This search covers 11 crystals that contain boron. The target is a bulk modulus of 110.79 GPa, within 7.00 GPa, calculated with PET-OMAD-S in UPET for one candidate at a time. The formation energy of every candidate is known from previous calculations and is tabulated as follows.

```json
[
  {"candidate": "B4Sb3P", "structure": "P-43m", "formation energy (eV/atom)": 0.237},
  {"candidate": "InB2N3", "structure": "P3m1", "formation energy (eV/atom)": -0.227},
  {"candidate": "AlB2SbP2", "structure": "I-4m2", "formation energy (eV/atom)": -0.037},
  {"candidate": "Ga4BAs5", "structure": "R3m", "formation energy (eV/atom)": -0.134},
  {"candidate": "In2B3N5", "structure": "Imm2", "formation energy (eV/atom)": -0.354},
  {"candidate": "WMoB4", "structure": "R-3m", "formation energy (eV/atom)": -0.432},
  {"candidate": "AlIn2BAs4", "structure": "Cm", "formation energy (eV/atom)": -0.018},
  {"candidate": "Ti6GaSiB", "structure": "P-6", "formation energy (eV/atom)": -0.583},
  {"candidate": "Sc2AlGaB2N6", "structure": "Cm", "formation energy (eV/atom)": -1.084},
  {"candidate": "AlInB3N5", "structure": "Cm", "formation energy (eV/atom)": -0.734},
  {"candidate": "InB3Sb4", "structure": "Pmm2", "formation energy (eV/atom)": 0.398}
]
```

Previous calculations on crystals that contain boron show a tendency for the bulk modulus to be lower when the formation energy is higher, and this informs the selection.

First, In2B3N5 is calculated, giving 237.91 GPa.

The result exceeds the target, so the search turns to a higher formation energy. With InB3Sb4, whose formation energy is 0.398 eV/atom, the value is 80.05 GPa.

Drawing a straight line through the two latest results gives a formation energy of about 0.252 eV/atom. B4Sb3P, with 0.237 eV/atom, is closest among those left and yields 115.12 GPa.

With the target at 110.79 GPa, this result is close enough, and the search concludes with this crystal.